### On the biaxial strain in the (001) plane needed for a given density in Th3Al2 (P4/mbm)

To find the biaxial strain in the (001) plane that brings the density of Th3Al2 (P4/mbm) to 9.13 g/cm³ within 0.02 g/cm³, runs with PBEsol in the unnamed plane-wave code are made at several settings. Runs could be performed at -1.5, 0, +1.5 and +3 % and at no other settings.

The search begins at 0 %, which gives 9.44 g/cm³. The value so far was too high. Since stretching a crystal usually lowers its density, the next run moved to +1.5 %, which gave 9.30 g/cm³. By a linear estimate from the last two runs, the target lies at about +3.3 %. At +3 %, the nearest setting available, the value is 9.14 g/cm³. That result is within the tolerance, and no further runs were needed.